# A search among crystals that contain titanium for a given degree of spin polarisation near the Fermi level

Which of 10 crystals that contain titanium has a degree of spin polarisation near the Fermi level of 6.4 %, within 1.0 %? The degree of spin polarisation near the Fermi level is calculated for one candidate at a time, with LDA in FLEUR. Before these calculations, the structures had been relaxed with PBE. The table below gives the mean atomic mass of each candidate, which is already known.

| candidate | mean atomic mass (u) |
|---|---|
| TiCr2Ge6 (C222) | 65 |
| TiCoCu2 (Pmmm) | 58 |
| TiAl2Co2 (I4/mmm) | 44 |
| TiCo (CsCl type) | 53 |
| TiNbO4 (P-4m2) | 34 |
| TiAg (CsCl type) | 78 |
| BaTiN2 (P-6m2) | 53 |
| HfTiCoSi2 (I-4m2) | 68 |
| TiAu (CsCl type) | 122 |
| TiCu (NiAs type) | 56 |

Earlier results for crystals that contain titanium show a trend. Those with a higher mean atomic mass mostly have a lower degree of spin polarisation near the Fermi level. We use this to guide the choice.

The search begins with TiAl2Co2. Its degree of spin polarisation near the Fermi level is 21.0 %. The value exceeds the target. TiCr2Ge6, whose mean atomic mass is higher at 65 u, is calculated next. It gives 7.9 %. A straight line through the last two points suggests a mean atomic mass of about 67 u. The candidate left that comes nearest is HfTiCoSi2, with 68 u. It gives 6.0 %. This is the crystal we were looking for. No more candidates are needed.